TiO2 (P4_2/mnm): density against biaxial strain in the (001) plane

At which biaxial strain in the (001) plane does TiO2 (P4_2/mnm) have a density of 4.219 g/cm³, within 0.004 g/cm³? To be answered by AM05 calculations in VASP 6.6.1. Runs are available only at -0.5, 0, +0.5 and +1 %.

The first calculation, at 0 %, gives 4.246 g/cm³. The result is too high, and stretching a crystal usually lowers its density. That points to +1 %, which was run next and gives 4.188 g/cm³. From a linear fit to the last two runs, target near +0.47 %. Closest setting +0.5 % gives 4.217 g/cm³. This is within the tolerance around the target of 4.219 g/cm³, so the search ends here after three runs.